**Screening chlorine-doped crystals that contain sulfur by maximum gap near the Fermi level**

Among 10 chlorine-doped crystals that contain sulfur, we look for a maximum gap near the Fermi level of 0.358 eV with a tolerance of 0.030 eV. The maximum gap near the Fermi level of each candidate is calculated with GFN1-xTB in tblite, one at a time. Earlier calculations give the change in volume per atom of each candidate, as listed below.

```
candidate  crystal structure                                                                defect  change in volume (%)
W4SeS7                    Cm                                            Cl-doped, cell of 24 atoms                  0.90
WS2                 P6_3/mmc    Cl-doped, +2% biaxial strain in the (0001) plane, cell of 24 atoms                  0.67
W2Mo2SeS7                 Cm                                            Cl-doped, cell of 24 atoms                  1.31
WMoSe2S2                P3m1  Cl-doped, +1.5% biaxial strain in the (0001) plane, cell of 24 atoms                 -0.04
ZrSeS                   Imma                                            Cl-doped, cell of 24 atoms                  0.78
W2SeS3                 P-6m2                                            Cl-doped, cell of 36 atoms                  0.44
WSeS                   P-6m2                                            Cl-doped, cell of 24 atoms                  1.67
WMoSeS3                 P3m1                                            Cl-doped, cell of 36 atoms                  0.76
Mo2Se3S               Pmn2_1                                            Cl-doped, cell of 24 atoms                  1.68
W3Se2S4                 P3m1                                            Cl-doped, cell of 36 atoms                  0.69
```

Earlier results for chlorine-doped crystals that contain sulfur show that those with a larger change in volume per atom mostly have a smaller maximum gap near the Fermi level. This rule guides the choice of the next candidate.

Candidate 1 is Cl-doped WSeS, with a calculated maximum gap near the Fermi level of 0.781 eV. Too high. Following the rule of thumb, we pick Cl-doped Mo2Se3S, with a larger change in volume per atom of 1.68 %. The result is 0.363 eV. This result is within the tolerance, so this is the crystal being sought.